The aim is a Fermi velocity of 2.996 ×10⁵ m/s for ZrCrCN (R3m), within 0.009 ×10⁵ m/s, by changing the biaxial strain in the (0001) plane. Each setting was calculated with PBE, using GPAW. For the crystal structures, a relaxation with another method, PBEsol, was done first. Keep in mind that we can only run the calculations at -1.5, -1, -0.5 and 0 %, so the answer has to be one of those settings.

At 0 %, the starting point, the result is 3.181 ×10⁵ m/s. Starting at an extreme setting has a useful consequence here: the value was too high, so every remaining candidate lies on the same side. The next run used -1 % and returned 3.060 ×10⁵ m/s. Drawing a straight line through the last two results puts the target at roughly -1.53 %. The closest setting I could use is -1.5 %, and it gives 2.993 ×10⁵ m/s. That meets the target: at -1.5 % the value is 2.993 ×10⁵ m/s, close enough to 2.996 ×10⁵ m/s. It took three runs in all.

If it helps, this table lists each run from the first to the last.

```
strain (%),mean Fermi velocity (×10⁵ m/s)
0,3.181
-1,3.060
-1.5,2.993
```